Which of these 13 crystals that contain copper comes to a mean nearest-neighbour distance of 1.958 Å, within 0.030 Å? Each is calculated in turn with PBE using SIESTA.

Each candidate's mean atomic mass is already available, as listed here.

\begin{tabular}{lrr}
\hline
candidate & structure & mean atomic mass (u) \\
\hline
InCuO3 & R3m & 45.27 \\
NbCu & NiAs type & 78.23 \\
Cu3SbP & Pmm2 & 68.67 \\
ScCuF4 & R-3m & 30.75 \\
Ca2CuI2Cl4 & I4/mmm & 59.92 \\
NiCuAuSn & F-43m & 109.48 \\
Zn3CuO4 & Pm & 40.46 \\
Al4NiCu2Ir & Pmmm & 60.74 \\
NiCuAg & Cmcm & 76.70 \\
CsRbHf2Cu2N4 & I-42m & 75.85 \\
AlCu3Pt & R3m & 82.54 \\
Sr2CuI2Cl4 & I4/mmm & 70.49 \\
NiCu & Cmmm & 61.12 \\
\hline
\end{tabular}

Earlier results for crystals that contain copper show that those with a higher mean atomic mass mostly have a larger mean nearest-neighbour distance. This guides the choice among the candidates.

We begin with Cu3SbP. Its mean nearest-neighbour distance comes out as 2.432 Å.

This is too high, so a crystal with a lower mean atomic mass is next: Zn3CuO4, with 40.46 u. It gives 1.978 Å.

The search stops here, since this crystal meets the requirement. It took two runs.